Using r2SCAN in VASP, we look for the pressure at which WMo2N3 (Cmc2_1) has a lattice parameter a of 2.823 Å, give or take 0.001 Å. Calculations are only available at the following settings: 0, 2.5, 5, 7.5 and 10 GPa.

To begin with, we calculate at 5 GPa and get 2.830 Å. With the value too high at this point, the physics helps: pressure usually shortens the lattice parameters. Following that, the next setting is 7.5 GPa, which gave 2.824 Å. That falls within the tolerance, which finishes the search after two runs.